Which share of Se replaced by I gives Pt2TeSe3 (P3m1) the density of states near the Fermi level we want

This search looks for the share of Se replaced by I that gives Pt2TeSe3 (P3m1) a density of states near the Fermi level of 0.361 states/eV per atom, within 0.002 states/eV per atom. All runs use r2SCAN+D3(BJ) in VASP. The available settings are 0, 3.7, 8.33 and 16.67 %, and no others can be run.

Our first run is at 16.67 %, with a result of 0.367 states/eV per atom.

The first run already used the setting at one end of the range, and the result came out too high. That leaves only the settings on one side, so the next run uses 8.33 %, which gives 0.362 states/eV per atom. This falls inside the tolerance, so the search is finished.